We searched for the biaxial strain in the (001) plane that brought the band gap of Al2GaInAs3P (Pm) to 1.772 eV, within 0.006 eV, using HSE06@PBE calculations performed with GPAW. Before the properties were calculated, each structure had been relaxed at the PBEsol level. The grid of settings comprised 0, +0.5, +1 and +1.5 % only.

Starting at 0 %, we obtained 1.819 eV. The starting run was made at the end of the available range, and its value was too high. Only settings on one side were left, and +0.5 % was tried next. It gave 1.798 eV. The straight line through the previous two runs crossed the target at about +1.12 %. At +1 %, the setting nearest to this, the value was 1.773 eV. The value was within the tolerance, and the search was complete after three runs.